Tuning the in-plane stress of MnFe2Ni9 (P-3m1) by biaxial strain in the (0001) plane

Target: in-plane stress of MnFe2Ni9 (P-3m1) at 4.5 GPa ± 0.5 GPa. Variable: biaxial strain in the (0001) plane. Method MEAM, program LAMMPS. Runs are available only at -1.5, -0.75, +0.75 and +1.5 %.

The first calculation, at +0.75 %, gives 2.5 GPa. The result is too low, and more stretching needs more tensile stress. That points to +1.5 %, which was run next and gives 4.7 GPa. That meets the tolerance. No further runs needed. Exactly 4.5 GPa would lie near +1.432 %, interpolating between the runs.